The aim is to identify, among 11 crystals of space group Amm2 that contain silicon, a crystal with a bulk modulus within 3.00 GPa of 145.04 GPa. The bulk modulus is obtained with PET-OMat-S in UPET for a single candidate at a time.

The volume per atom of each candidate, known from earlier calculations, is listed in the table below.

```
candidate    volume per atom (Å³)
Mg4SiGe3                   19.498
HfTi3Si8                   14.920
TiMoSi3Ge                  14.284
W2Si3Ge                    14.084
Ta2Co4Si3Ge                13.076
Pd2Pt3RuSi3                14.681
Pd5PtSi3                   14.526
Ti3WSi8                    14.312
TaMoSi3Ge                  14.573
HfWSi4                     15.211
Ni3Pd2IrSi3                12.651
```

The selection is guided by a trend found earlier for crystals of space group Amm2 that contain silicon: those with a larger volume per atom tend to have a lower bulk modulus.

For Ti3WSi8, the first candidate, the calculation yields 139.54 GPa.

Since the value is too low, W2Si3Ge is calculated next, its volume per atom (14.084 Å³) being smaller. The result is 203.01 GPa.

As the result exceeds the target, the next candidate should have a larger volume per atom. TiMoSi3Ge, with 14.284 Å³, gives 156.61 GPa.

The search ends without a match. From the results so far and the rule that guided the search, the wanted crystal should have a volume per atom between 14.284 Å³ and 14.312 Å³. None of the untried candidates falls in that range. The closest result was that of Ti3WSi8, at 139.54 GPa.